For K2BrCl (P4/mmm), the biaxial strain in the (001) plane is sought at which the band gap comes to 4.56 eV, with a tolerance of 0.01 eV. The runs are PBEsol calculations performed in the unnamed code. The set of settings at which runs are possible is limited to -1, 0, +1 and +2 %.

The first run, at 0 %, gives 4.65 eV. This exceeds the target. To establish which way the value changes, a second run is made at -1 %, with the result 4.69 eV.

From a linear estimate based on the last two runs, the target lies at about +2.3 %. The next run is therefore made at +2 %, the nearest available setting, and gives 4.56 eV. The result is within the tolerance, so the search is complete after three runs.

All runs discussed in this section are summarised in the table below, in the order of execution.

| strain (%) | band gap (eV) |
|---|---|
| 0 | 4.65 |
| -1 | 4.69 |
| 2 | 4.56 |